Strain normal to the plane of Mo4Se7S (P3m1) as a function of biaxial strain in the (0001) plane

The question addressed here is at which biaxial strain in the (0001) plane the strain normal to the plane of Mo4Se7S (P3m1) comes to 0.774 %, allowing a deviation of 0.070 %. Calculations with PET-MAD-S 1.6+D3(BJ), run in UPET 0.3.1, are used to answer it. Because runs are possible only at -2, -1, +1 and +2 %, any setting outside this list lies beyond what the data set can address.

The initial run is made at +1 % and gives −0.340 %.

The result up to here was too low. Given that a crystal that is stretched in a plane usually gets thinner across it, the appropriate next setting was −2 %, and it gave 0.757 %.

This is within the tolerance of the target, so the search ended here after two runs.